**GaAlP2 (R3m): choosing the share of Ga replaced by In to obtain a given band gap**

Calculations with the unnamed plane-wave code, using PBEsol, are employed to determine the share of Ga replaced by In at which the band gap of GaAlP2 (R3m) equals 1.27 eV to within 0.01 eV. Calculations are, however, available only at 0, 33.3, 66.7 and 100 %, so the answer must be drawn from these settings alone.

Starting at 66.7 %, one obtains 1.34 eV. As the value is above the target and the direction is not yet known, a second point is taken at 33.3 %, giving 1.40 eV.

The direction was wrong. A run at 100 %, on the opposite side, gives 1.27 eV. With the target met to within the tolerance, nothing further is required.